### Searching single layers for a target ionisation energy

Which of 13 single layers has an ionisation energy of 6.158 eV, within 0.100 eV? To find out, I calculated the ionisation energy with PBE in GPAW for one candidate after another. For reference, this table shows the band gap of each candidate from earlier calculations.

```
candidate,band gap (eV)
HgSnCl4,1.96
Ca2ZnCl6,4.25
Bi2As2TeSe3S2,0.32
SiSe2,0.47
ZrTiSe2S2,0.00
TiCdCl6,2.03
NbIrS4,0.15
PtSn2S6,1.49
Zr2SeS3,0.83
Y2Se3,2.10
GaAgBr4,1.41
SiGeSn2Se6S2,0.39
Ga3P2N,0.82
```

The choice of candidates follows earlier results for single layers: there, those whose band gap is larger mostly have an ionisation energy that is higher as well.

The search began with PtSn2S6, which gave an ionisation energy of 6.374 eV. To bring the value down, I turned to a crystal with a smaller band gap. That was Zr2SeS3, at 0.83 eV, which gave 6.101 eV. The value is close enough to 6.158 eV, so this crystal is the one I wanted, found after two runs.